**The biaxial strain in its plane at which MoSeS (single layer) has the wanted mean nearest-neighbour distance**

The question is which biaxial strain in its plane gives MoSeS (single layer) a mean nearest-neighbour distance of 2.442 Å, to within 0.002 Å. I answered it with PET-OMat-S calculations in UPET. Runs are only available at -3, -1.5, 0, +1.5 and +3 %.

Starting at 0 %: 2.452 Å. Since stretching a crystal usually moves its atoms apart and the value so far is too high, -3 % is the next setting to try. It gives 2.434 Å. A straight line through the last two runs reaches the target at about -1.7 %. The nearest available setting is -1.5 %, which gives 2.443 Å. This hits the target: 2.443 Å at -1.5 %, after three runs in total.